**Adjusting the biaxial strain in the (010) plane to set the Fermi velocity of MnFeCo2 (P2/m)**

We sought the biaxial strain in the (010) plane at which the Fermi velocity of MnFeCo2 (P2/m) reaches 2.32 ×10⁵ m/s, within 0.02 ×10⁵ m/s, using PBEsol calculations in Quantum ESPRESSO 7.5. Runs can be carried out only at -1.2, 0, +1.2 and +2.4 %, with no intermediate settings.

We began at 0 %, which yields 2.43 ×10⁵ m/s. Being too high, this value called for a second run to establish the direction, and at +1.2 % we find 2.56 ×10⁵ m/s.

From a straight line through the last two points, the target should lie at roughly -1.0 %. The run at -1.2 %, the nearest setting available, yields 2.31 ×10⁵ m/s. This value is within the tolerance, so the search ends after three runs.